### Tuning the volume per atom of HfO2 (P4_2/nmc) through the share of Hf replaced by Ti

The aim of this part of the work was to locate the share of Hf replaced by Ti for which the volume per atom of HfO2 (P4_2/nmc) equals 10.200 Å³ within a tolerance of 0.060 Å³. The calculations were carried out with PET-OMat-S+D3(BJ) in UPET 0.3.1. Since runs are possible only at 0, 25, 50, 75 and 100 %, the answer is restricted to these values.

The search started from 0 %, which gives a value of 11.027 Å³. With the first run at the edge of the range giving too high a value, the search could continue in one direction only, and the run at 25 % then gave 10.851 Å³. The last step moved the value in the right direction but not far enough, so we continued to 50 %, which gives 10.606 Å³. A straight line through the last two results reaches the target at about 91 %. The nearest available setting is 100 %, which gives 9.855 Å³. Drawing a straight line through the last two points suggests that the target is reached at roughly 77 %. At the nearest available setting, 75 %, the calculation yields 10.190 Å³. The result is thus within the tolerance, and the search concluded after five runs in total.